**The strain along [1-100] under uniaxial stress at which Nb2Co3Ag (R-3m) reaches a given mean nearest-neighbour distance**

For Nb2Co3Ag (R-3m), the mean nearest-neighbour distance should be 2.5690 Å, within 0.0010 Å. Which strain along [1-100] under uniaxial stress gives this? PBE calculations in VASP 6.6.1 are used to find out. The available settings are -1.5, -1, -0.5 and 0 %, and no others.

The first run is at 0 %. It gives 2.5761 Å. At this point the value is too high. The next setting follows from a known fact: stretching a crystal usually moves its atoms apart. So we take -1 %. This gives 2.5609 Å. From the last two runs, a straight line puts the target at about -0.47 %. The nearest setting is -0.5 %. There we get 2.5684 Å. This meets the target 2.5690 Å. No further runs are needed.

The runs are collected in the following table, in the order they were made.

```
strain (%)  mean nearest-neighbour distance (Å)
0                                        2.5761
-1                                       2.5609
-0.5                                     2.5684
```